Here the share of P replaced by As serves as the setting to be tuned. The goal is a density of 3.5 g/cm³ for Al2B3P5 (Cm), within 0.1 g/cm³, as calculated with PET-MAD-S 1.6+D3(BJ) in UPET. Only the settings 0, 40, 60, 80 and 100 % are accessible in the calculations.

The initial setting is 80 %. It gives 4.2 g/cm³. The value exceeds the target. A second setting, 100 %, is tried to see how the result responds. It gives 4.5 g/cm³. A linear estimate puts the target at roughly 33 %. The nearest setting, 40 %, gives 3.6 g/cm³. With this result, the target of 3.5 g/cm³ is met within the tolerance. The search is complete.